Which of 10 point defects in crystals that contain lithium has a defect formation energy of 1.87 eV, within 0.20 eV? We calculate the defect formation energy for one candidate at a time, with MACE-MPA-0 in MACE.

For each candidate, earlier calculations provide the outward shift of the neighbours. We list these values below.

| candidate | crystal structure | defect | mean outward shift of neighbours (Å) |
|---|---|---|---|
| KLiTi4O8 | F-43m | O vacancy (4-fold site), cell of 27 atoms | 0.369 |
| LiAlCo4Se8 | F-43m | Se vacancy (next to 1 Al and 3 Co), cell of 27 atoms | 0.181 |
| Li3Ti8O16 | P-4m2 | O vacancy (site 4 of 4), cell of 26 atoms | 0.192 |
| LiP5 | Pna2_1 | P vacancy (site 5 of 5), cell of 23 atoms | 0.022 |
| NaLiNb2O6 | R3 | Li vacancy, cell of 39 atoms | 0.120 |
| LiNi2P2 | I4/mmm | P vacancy, cell of 24 atoms | 0.048 |
| Li2Cd4AgAu | R3m | Li-on-Ag antisite, cell of 32 atoms | -0.025 |
| NaLiBrCl | R3m | Br vacancy, cell of 27 atoms | 0.251 |
| Li2TaNbO6 | R3 | Li vacancy (site 1 of 2), cell of 39 atoms | 0.089 |
| Li2SnN2 | P-3m1 | Sn vacancy, cell of 44 atoms | 0.161 |

The choice follows a trend from earlier results for point defects in crystals that contain lithium: a larger outward shift of the neighbours mostly comes with a higher defect formation energy.

The search begins with the Sn vacancy in Li2SnN2, at a defect formation energy of 3.30 eV. This is too high. So we pick a crystal with a smaller outward shift of the neighbours: the Li vacancy in Li2TaNbO6, with 0.089 Å. It gives 3.78 eV. Here the guide does not hold. The Li vacancy in Li2TaNbO6 moves away from the target, so the outward shift of the neighbours is not the whole story. We go on. We need a lower value, so we move to a smaller outward shift of the neighbours. The Li-on-Ag antisite in Li2Cd4AgAu has -0.025 Å and gives -0.62 eV. The last two results give a linear estimate: an outward shift of the neighbours of about 0.040 Å. We take the P vacancy in LiNi2P2, at 0.048 Å, as the nearest remaining candidate. It gives 1.99 eV. So this crystal is the one we want. The search ends.